We search 9 crystals that contain sodium for an elastic constant C13 of 24 GPa, within 1 GPa, running AM05 in SIESTA 5.4.2 for one candidate at a time.

For each candidate, the mean nearest-neighbour distance from earlier calculations is listed here.

\begin{tabular}{lrr}
\hline
candidate & structure & mean nearest-neighbour distance (Å) \\
\hline
NaAg2 & P6/mmm & 2.805 \\
NaCaLaBr6 & P312 & 2.914 \\
NaCaLaCl6 & P312 & 2.762 \\
NaLiHgTe2 & P-4m2 & 2.896 \\
NaMgBi & P4/nmm & 3.090 \\
NaIn2 & P6/mmm & 3.109 \\
NaAu2 & P6/mmm & 2.792 \\
Na3AgO2 & R-3m & 2.099 \\
NaMgSb & P4/nmm & 3.007 \\
\hline
\end{tabular}

We choose candidates with one rule in mind: in earlier results for crystals that contain sodium, those with a larger mean nearest-neighbour distance mostly had a lower elastic constant C13. For NaIn2, the first crystal calculated, the elastic constant C13 is 22 GPa. Because the result is too low, NaMgSb is calculated next. Its mean nearest-neighbour distance of 3.007 Å is smaller, and it yields 15 GPa. Contrary to the rule of thumb, NaMgSb takes us further from the target. The mean nearest-neighbour distance is clearly not the only factor, and we continue. Because the result is too low, NaCaLaCl6 is calculated next. Its mean nearest-neighbour distance of 2.762 Å is smaller, and it yields 24 GPa. That matches the target within the tolerance. This crystal is the one we were looking for.